This search looks for the pressure at which the volume per atom of HgPbTeSe (R3m) equals 28.165 Å³, with a tolerance of 0.090 Å³. The calculations are done with r2SCAN in the unnamed code. No setting other than 0, 0.5, 1 and 1.5 GPa is available for a run.

At 0 GPa, the starting point, the result is 30.006 Å³. So far the result is too high. It is known that pressure lowers the volume per atom. The search therefore moves to 0.5 GPa, which gives 28.829 Å³. A linear estimate from the last two results puts the target near 0.78 GPa. The closest setting available, 1 GPa, gives 28.401 Å³. The last two runs, joined by a straight line, meet the target near 1.28 GPa. Of the available settings, 1.5 GPa is closest. It gives 28.111 Å³. The target was 28.165 Å³. This result is within the tolerance, so no further run is needed.